We look for the biaxial strain in the (001) plane that gives Sc5AlN6 (C2/m) a strain normal to the plane of 0.6 %, within 0.1 %, using PBE calculations in VASP 6.6.1. Keep in mind that calculations are possible at -2, -1, +1 and +2 % only.

A first calculation at −2 % yields 0.9 %.

So far the result is too high, and it is known that a crystal that is stretched in a plane usually gets thinner across it. The search therefore continues with −1 % and obtains 0.4 %.

In the end, neither −2 % nor −1 % gives a result within the tolerance, although 0.6 % lies between their results and the two settings are neighbours. The closer one is −1 %, at 0.4 %. A straight line through both results hits the target near −1.4 %.